This part of the data set asks at which share of Rb replaced by K the lattice parameter a of Rb4SeS4 (P-43m) reaches 6.83 Å, within 0.01 Å. The answer comes from calculations with PBE in VASP. The settings covered by the runs are 0, 25, 50, 75 and 100 %. No other settings can be checked with this data.

Starting at 100 %, the calculation gives 6.57 Å.

The search started at one end of the available settings. That first value is too low, so the remaining candidates all lie on one side, and 50 % comes next. Its result is 6.70 Å.

The result came closer to the target but did not reach it, so the search continues to 25 %. There the result is 6.76 Å.

Moving further in the same direction, the run at 0 % gives 6.82 Å.

This meets the target of 6.83 Å within the tolerance. The search took four runs in total.